This search targets a bulk modulus of 74 GPa, within 3 GPa, among 16 crystals that contain potassium. Each candidate is calculated separately with PBEsol in VASP 6.6.1. Previous calculations provide the following values of formation energy for the candidates:

| candidate | structure | formation energy (eV/atom) |
|---|---|---|
| CsKMgS2 | P-4m2 | −0.852 |
| RbKWCl6 | F-43m | −1.379 |
| KLi3Br4 | Pm-3m | −1.592 |
| KCuAgI3 | Pmm2 | −0.730 |
| KZnF3 | cubic perovskite | −2.563 |
| KPbF3 | cubic perovskite | −2.415 |
| KLiHgTe2 | I-4m2 | −0.733 |
| CsKIBr | P4mm | −1.739 |
| KMg2Ga | F-43m | 0.178 |
| KNaGeF6 | F-43m | −2.741 |
| RbK2TaO8 | I-4 | −1.516 |
| K4Li4Se3S | I4mm | −1.227 |
| KMgF3 | cubic perovskite | −3.321 |
| KNbO3 | R3m | −2.646 |
| RbK3ZnP2 | R3m | −0.369 |
| K2PtI4 | P4/mmm | −1.049 |

Earlier results for crystals that contain potassium show that a higher formation energy mostly goes with a lower bulk modulus, which guides the choice of candidates.

The first candidate is RbK2TaO8, with a bulk modulus of 34 GPa.

The result falls short of the target. We turn to KNaGeF6, whose formation energy is lower at −2.741 eV/atom, and obtain 36 GPa.

Too low: the next candidate needs a lower formation energy. KMgF3, at −3.321 eV/atom, yields 75 GPa.

No further candidates need to be examined, since this crystal meets the tolerance.